Which of 14 crystals of three elements has a mean nearest-neighbour distance of 1.8343 Å, within 0.0300 Å? We calculate the mean nearest-neighbour distance with BEEF-vdW in VASP, one candidate at a time. Our starting point is the mean atomic mass of each candidate, listed below.

```
candidate  structure  mean atomic mass (u)
Fe2CoPb        F-43m                    94
Ga4NiIr3       Im-3m                   114
GaInAs2        P-4m2                    84
GaIn3P4        Pm-3m                    67
NiPtMo2         Pmm2                   111
AlGaIr2       P4/mmm                   120
TiMoSi4         F222                    43
SrMg2As2       P-3m1                    57
RuSiO4          Cmmm                    32
TiZnO3           R3c                    32
SrNi2O3         Cmmm                    42
HfV2C3         P-3m1                    53
YTaO4           P2/c                    56
GaInAs2         P3m1                    84
```

The choice follows a trend seen in earlier results for crystals of three elements. Those with a higher mean atomic mass mostly have a larger mean nearest-neighbour distance. The first candidate is SrNi2O3. It gives 2.0190 Å. Since the value lies above the target, we move to a lower mean atomic mass and take RuSiO4, at 32 u. It yields 1.8273 Å. The result lies within the tolerance of the target, which makes this the crystal we seek.